### Which share of Ge replaced by Sn gives SiGe3 (P-4m2) the density we want?

The task is to find the share of Ge replaced by Sn at which SiGe3 (P-4m2) has a density of 5.13 g/cm³, within 0.02 g/cm³. I use PBEsol in the unnamed plane-wave code for the calculations. Runs are available at 0, 33.3, 50, 83.3 and 100 % and at no other setting.

My first run, at 33.3 %, gives 4.91 g/cm³.
The result falls short of the target, and a single run gives no direction. I therefore try 0 %, which yields 4.64 g/cm³.
The linear estimate from the last two runs is about 60 %. I use 50 %, the nearest available setting, which gives 4.99 g/cm³.
I fit a straight line to the last two runs and read off about 70 %. The run at 83.3 %, the nearest available setting, gives 5.14 g/cm³.
That is close enough to 5.13 g/cm³, and the search ends.